### Picking one of the crystals that contain platinum by its electron mean free path at 300 K

Among 10 crystals that contain platinum, we want one whose electron mean free path at 300 K is 35 nm, within 1 nm. The electron mean free path at 300 K comes from PBEsol calculations in the unnamed code, one crystal at a time. Earlier calculations provide one more number per candidate, the Fermi velocity. See the table.

```
candidate   structure  mean Fermi velocity (×10⁵ m/s)
CuPtMo2          Pmm2                           3.723
PdPt2          I4/mmm                           3.426
Pt2Si          I4/mmm                          10.518
PtRu3            Pmmm                           4.800
TiNbPtRu         P4mm                           3.495
PtRh3          I4/mmm                           4.114
AlCuPt2          P3m1                           6.170
Cu3Pt            Pmmm                           6.651
ZnPt3      Cu3Au type                           4.493
PtRhMo2          P4mm                           4.863
```

Earlier results for crystals that contain platinum show a pattern. Those with a higher Fermi velocity mostly have a longer electron mean free path at 300 K. This guides our choice. For CuPtMo2, the first candidate, the electron mean free path at 300 K is 6 nm. The result is too low. Next comes a crystal with a higher Fermi velocity. We take Cu3Pt (6.651 ×10⁵ m/s) and get 31 nm. The value is below the target. So the next crystal should have a higher Fermi velocity. Pt2Si has 10.518 ×10⁵ m/s, and it gives 36 nm. This value is close enough to 35 nm. We have found our crystal.